Determination of the shear strain between [001] and [110] that gives Si (diamond) a prescribed minimum direct gap

The aim is to establish the shear strain between [001] and [110] for which the minimum direct gap of Si (diamond) lies within 0.04 eV of 2.01 eV. To this end, runs at several settings were made with PBEsol in SIESTA 5.4.2. It should be understood that results can be obtained solely at 0, +1.5, +3 and +4.5 %.

The initial run is made at 0 %. It gives 2.49 eV. A value that is too high at the extreme setting used first confines the search to one side. Accordingly, the next run is made at +3 % and gives 2.13 eV. A straight line through the last two runs reaches the target at about +4.0 %. The nearest available setting is +4.5 %, which gives 1.93 eV. For the neighbouring settings +3 % and +4.5 %, the results lie on either side of the target of 2.01 eV. Neither is close enough to it. A linear estimate puts the target at about +3.9 %, and the closest of the available settings is +4.5 %, which gives 1.93 eV.